The mean nearest-neighbour distance of MgAg (CsCl type) is to be brought to 2.915 Å, with a tolerance of 0.002 Å, by varying the biaxial strain in the (001) plane. All values are obtained from PBE calculations in CP2K 2026.2. It is assumed that runs are possible at -1.5, 0, +1.5 and +3 % and at no other settings.

A starting value of 2.892 Å is obtained at -1.5 %. It is known that stretching a crystal usually moves its atoms apart. With the current value too low, the setting is therefore moved to 0 %, and 2.903 Å is obtained. Drawing a straight line through the two most recent results places the target at about +1.6 %. The calculation is carried out at +1.5 %, the setting closest to this, giving 2.915 Å. The target of 2.915 Å is thus met within the tolerance, and the search is complete after three runs.